For Te (R-3), the pressure is changed until the minimum direct gap is 0.93 eV, within 0.02 eV. All runs are done with sX-LDA in VASP. Relaxation of the structures was done earlier, with HSE06. Only the values 0, 0.5, 1 and 2 GPa can be sampled in the calculations.

The first run, at 0 GPa, gives 1.22 eV.

Run one used the outermost setting, and the value came out too high. The remaining settings are all on one side. The search moved to 0.5 GPa. This run gave 1.02 eV.

The value moved toward the target but did not reach it. The next run goes further, to 1 GPa. It gives 0.94 eV.

This is within the tolerance of the target. The search ends here.